Using PBEsol in VASP, we look for the pressure that brings the volume per atom of ScAs (rock salt) to 18.13 Å³, within 0.10 Å³. Calculations are available at 0, 5, 10 and 15 GPa and at no other settings.

A first calculation at 0 GPa yields 19.87 Å³. To correct a value that is too high, we use the fact that pressure lowers the volume per atom. This leads to 5 GPa, and the run gives 18.92 Å³. A linear estimate from the last two runs puts the target near 9.2 GPa. The nearest setting we can use is 10 GPa. It gives 18.15 Å³. This meets the tolerance, and the search finishes.